Goal: among 13 point defects in crystals that contain titanium, one with a change in volume per atom of −0.5 %, within 0.1 %. Candidates run one by one with PBE+D3(BJ) in VASP. Each candidate already has a calculated distance to the site's neighbours, listed below.

```
candidate   crystal structure                                                                defect  mean distance to neighbours (Å)
TiBr4                    C2/c                                                               6.25% S                           2.1926
TiS2                CdI2 type                      16.7% Sc, +3% biaxial strain in the (0001) plane                           2.5246
Hf2TiSe3S3               P3m1                                                              16.7% As                           2.5758
Ti2Se3S                  P3m1                                             W-doped, cell of 24 atoms                           2.5357
TiMo3Te8                   Pm                                                              6.25% Bi                           2.8914
TiSn2S6                  C2/m                                            Bi-doped, cell of 27 atoms                           2.7353
TiNbTe2Se2                 Pm                                             P-doped, cell of 24 atoms                           2.4206
TiSnS4                  P-3m1                                                              6.25% Cl                           2.7016
TiPt2Se6                P-3m1                                             P-doped, cell of 36 atoms                           2.3824
TiMoTe2Se2              P-6m2  Sb-doped, −0.8% biaxial strain in the (0001) plane, cell of 24 atoms                           2.7394
ZrTiS4                  P-3m1                      6.25% As, +1% biaxial strain in the (0001) plane                           2.5884
TiPBr                    Pmmn                                            Nb-doped, cell of 24 atoms                           2.5270
Hf2TiS6                  C2/m                                            Cl-doped, cell of 27 atoms                           2.6195
```

The choice is guided by earlier results for point defects in crystals that contain titanium: where the distance to the site's neighbours is larger, the change in volume per atom is mostly larger.

Beginning with Cl-doped Hf2TiS6, the result is 0.5 %.

To bring the result down, P-doped TiPt2Se6 was tried, having a smaller distance to the site's neighbours of 2.3824 Å. It gives −1.0 %.

Linear estimate from the last two results: distance to the site's neighbours about 2.4614 Å. Closest remaining is P-doped TiNbTe2Se2, at 2.4206 Å, giving −0.9 %.

The value lies below the target, and a candidate with a larger distance to the site's neighbours is taken: Nb-doped TiPBr (2.5270 Å), which gives −0.5 %.

This crystal lies within tolerance of the target, and the search is complete.